Tuning the c-axis Drude plasma energy of HfW2 (cubic Laves) through the strain along [111] under uniaxial stress

The question addressed by these PBEsol calculations in the unnamed code is at which strain along [111] under uniaxial stress the c-axis Drude plasma energy of HfW2 (cubic Laves) equals 4.77 eV, within a tolerance of 0.01 eV. Only the settings -1, -0.5, +0.5 and +1 % were available for the runs.

Starting from +1 %, the first result is 4.68 eV. The opening run sat at one end of the available settings, and the value it produced was too low. The remaining candidates all lie on one side, so −0.5 % comes next. Its result is 4.77 eV. This is within the tolerance of the target, so the search ends here.